### Which shear strain between [1-100] and [0001] gives SiC (P6_3mc) the band gap I want

Goal: a band gap of 3.057 eV for SiC (P6_3mc), within 0.010 eV, by adjusting the shear strain between [1-100] and [0001]. Calculations: HSE06, VASP 6.6.1. The only settings available for runs are 0, +1.2, +2.4 and +3.6 %.

I started at 0 %, which gives 3.172 eV. Since the starting setting was already an extreme one and the result was too high, I could only move in one direction. The next run, with +1.2 %, gives 3.132 eV. A straight line through the last two runs reaches the target at about +3.5 %. The nearest setting available is +3.6 %, which gives 2.974 eV. By a straight line through the two latest results the target lies at about +2.3 %. At +2.4 %, the closest available, I get 3.059 eV. That is close enough to 3.057 eV, so I ended the search here.